Using GPAW with PBEsol, we determined which thickness of a hydrogen-capped film with (110) faces brings the electron affinity of SiGe (zinc blende) to 3.43 eV, allowing a deviation of 0.04 eV. Runs are available at 3.9, 7.8, 11.7 and 15.7 Å and at no other settings.

A calculation at 11.7 Å gives a value of 3.57 eV. As the result lies above the target and one point alone does not show which way to proceed, we tried 15.7 Å next, obtaining 3.64 eV.

The previous step increased the deviation from the target. The next setting, 7.8 Å, lies on the opposite side and gives 3.41 eV. This meets the target within the tolerance, and the search is therefore complete.

The runs discussed in this section are tabulated below in order of execution.

```json
[
  {"thickness (Å)": 11.7, "electron affinity (eV)": 3.57},
  {"thickness (Å)": 15.7, "electron affinity (eV)": 3.64},
  {"thickness (Å)": 7.8, "electron affinity (eV)": 3.41}
]
```